### Screening of films that contain cadmium for a target band gap

Among 8 films that contain cadmium, the aim was to find one with a band gap of 1.7 eV within 0.1 eV. The band gap was calculated for one candidate at a time with PBEsol in VASP. Values of the mean nearest-neighbour distance from earlier calculations are given for all candidates in the table that follows.

```
candidate	crystal structure	film	mean nearest-neighbour distance (Å)
Cd2SeS(10-10)	P6_3mc	3.7 Å	2.476
MgCd3(0001)	P6_3/mmc	5.0 Å	3.067
MgCd2C3N6(010)	C2/m	5.2 Å	1.459
MgCdAg2(110)	Heusler	7.0 Å	2.834
Zn2CdSeS2(100)	Imm2	5.9 Å	2.347
In4CdP4Se(11-20)	R3m	4.2 Å	2.484
CdSnAs2(11-20)	R-3m	8.0 Å	2.709
Cd2Au3(001)	C2/m	9.5 Å	2.757
```

The choice was guided by earlier results for films that contain cadmium, in which a larger mean nearest-neighbour distance mostly went with a smaller band gap. A first calculation for MgCd3(0001) yielded a band gap of 0.0 eV. The value was below the target. A crystal with a smaller mean nearest-neighbour distance, Zn2CdSeS2(100) at 2.347 Å, was calculated next and yielded 1.9 eV. The straight line through the previous two results reached the target at a mean nearest-neighbour distance of about 2.423 Å. Among those left, Cd2SeS(10-10) was nearest, at 2.476 Å, and its result was 1.6 eV. The calculation for Cd2SeS(10-10) gave 1.6 eV, which met the target of 1.7 eV.